Which crystal, of 11 crystals with the zinc-blende structure, reaches a band gap of 0.775 eV, within 0.100 eV? Candidates are calculated singly with RPBE in GPAW 26.7.0. The structures used here are PBE relaxations.

The table lists the known mean atomic mass for each candidate.

```
candidate  mean atomic mass (u)
InAs                      94.87
BN                        12.41
SiC                       20.05
CdTe                     120.00
AlAs                      50.95
AlN                       20.49
GaSb                      95.74
HgTe                     164.09
ZnS                       48.72
SiGe                      50.36
HgSe                     139.78
```

Earlier results for crystals with the zinc-blende structure show that those with a higher mean atomic mass mostly have a smaller band gap. This guides the choice of candidate.

1. For HgTe, the first candidate, the band gap comes out as 0.000 eV.
2. Since the value is too low, HgSe is tried next for its lower mean atomic mass of 139.78 u. It gives 0.000 eV.
3. Too low. Next comes CdTe, with a lower mean atomic mass of 120.00 u. Result: 0.730 eV.

A match. Search finished after three runs.